Setting the band gap of BaSrHf2O6 (P4/mmm) through control of pressure

The question addressed here is at which pressure the band gap of BaSrHf2O6 (P4/mmm) equals 3.66 eV to within 0.01 eV. Calculations with PBE in VASP are used to answer it. The available runs are restricted to the settings 0, 2.5, 5, 7.5 and 10 GPa.

A first calculation at 0 GPa gives 3.63 eV.

Because the initial run was made at the extreme setting and its value was too low, the search could continue in one direction only. At 2.5 GPa the value is 3.66 eV.

This meets the target within the tolerance, and the search is concluded.